## Protocol: setting the maximum zone-centre phonon frequency without LO shift of HfSiSe (P4/nmm) through the biaxial strain in the (001) plane

The aim of this experiment is to find the biaxial strain in the (001) plane at which HfSiSe (P4/nmm) has a maximum zone-centre phonon frequency without LO shift of 355.15 cm⁻¹, with a tolerance of 1.00 cm⁻¹. The runs use PBEsol in VASP. We can perform runs at -2, -1, 0, +1 and +2 %, but at no other settings.

Run 1 is made at 0 %. It gives 335.28 cm⁻¹. Since the result is too low and the direction of change is not yet known, a second setting, +1 %, is tested. It gives 334.89 cm⁻¹. The value moved away from the target. We therefore go to the other side, to -1 %, and obtain 340.24 cm⁻¹. The last step was not yet far enough. The next setting, -2 %, lies beyond it and gives 354.60 cm⁻¹. That is within the tolerance, and no further run is needed.